Finding the pressure that gives PtSn3Se2S6 (Cm) a chosen lattice parameter b

The question here is at which pressure the lattice parameter b of PtSn3Se2S6 (Cm) reaches 3.642 Å, within 0.001 Å. I answered it with r2SCAN+D3(BJ) calculations in VASP. The set of possible settings is 0, 1, 2 and 3 GPa, and no others can be run.

The search begins at 0 GPa. Here the result is 3.670 Å. So far the result is too high. Since pressure usually shortens the lattice parameters, the next setting should be 1 GPa. The run with 1 GPa gives 3.660 Å.

I drew a straight line through the last two results. It meets the target at about 2.8 GPa. The nearest setting is 3 GPa, which gives 3.642 Å. This is within the tolerance. The search is complete.